We are looking for a crystal among 14 crystals that contain aluminium whose band gap is 1.78 eV to within 0.20 eV. The band gap is calculated for one candidate after another, using LDA in SIESTA. The structures themselves come from an earlier relaxation with PBEsol, not from the method used for the properties. Here are the candidates with their mean atomic mass, which is known in advance.

| candidate | structure | mean atomic mass (u) |
|---|---|---|
| ScAl2GaN4 | P4mm | 28.08 |
| AlIn3O6 | R3 | 46.74 |
| NbAlRh2 | P4/mmm | 81.43 |
| MgAl2O4 | Cmcm | 20.32 |
| Ti2TaAl3Co6 | Pmm2 | 59.27 |
| Ti3Al2Ni3 | Pm | 46.71 |
| Al3Ga2Sb2As3 | R3m | 68.87 |
| Al2GaInN4 | P3m1 | 36.82 |
| TaAlO4 | P2/c | 45.32 |
| MnAlRu2 | Heusler | 71.02 |
| AlIn6BN8 | P-42m | 52.42 |
| AlGaP2S8 | C2 | 34.59 |
| Al2SbAs | Cm | 62.66 |
| MgAlGaO4 | Imma | 26.43 |

Our choice was guided by earlier results for crystals that contain aluminium, which show that those with a higher mean atomic mass mostly have a smaller band gap. Our first choice is AlIn6BN8, with a calculated band gap of 0.27 eV. This is too low, so we next take a crystal with a lower mean atomic mass: Al2GaInN4, whose mean atomic mass is 36.82 u. It gives 1.42 eV. A straight line through the last two results puts the target at a mean atomic mass of about 31.94 u. Of the candidates left, AlGaP2S8 comes nearest, with 34.59 u, and it gives 1.70 eV. The calculation for AlGaP2S8 gives 1.70 eV, which meets the target. We needed three runs in all.